### Adjusting the shear strain between [100] and [001] until SiGe9 (I-4m2) has the required mean nearest-neighbour distance

Goal: find the shear strain between [100] and [001] at which SiGe9 (I-4m2) has a mean nearest-neighbour distance of 2.437 Å (±0.001 Å). All runs used PBEsol in the unnamed code. Runs are only available at 0, +0.75, +1.5 and +2.25 %.

The first run, at 0 %, gives 2.441 Å. The value from the first run, at the edge of the available settings, is too high. That leaves one direction only, and +0.75 % gives 2.437 Å. That is close enough, so the search stops after two runs.